This search determines the share of P replaced by As that gives AlP (zinc blende) a band gap of 2.770 eV within 0.010 eV. Each run is a PBE0@PBE calculation in GPAW 26.7.0. The crystal structures were relaxed with PBEsol before these calculations. Results can be obtained for 0, 16.7, 66.7, 83.3 and 100 %, and for no setting in between or beyond.

Starting at 83.3 %, the result is 2.729 eV. Too low so far. To find out which way to go, a second run is made at 16.7 %, with the result 2.863 eV.

A straight line through the last two runs reaches the target at about 63 %. The nearest available setting is 66.7 %, which gives 2.768 eV. With this result the target of 2.770 eV is met within the tolerance, after three runs in total.